For ZrMoSi3Ge (Amm2), the strain along [100] under uniaxial stress is sought at which the density comes to 6.32 g/cm³, with a tolerance of 0.01 g/cm³. Each run uses PBEsol as implemented in GPAW. The available runs are restricted to the settings -2.25, -1.5, -0.75 and 0 %.

The search starts at -0.75 %, where the result is 6.35 g/cm³. As the current value is too high and stretching a crystal usually lowers its density, the search moves to 0 %. The result there is 6.32 g/cm³. The value is within the tolerance of the target, so the search stops here, after two runs in total.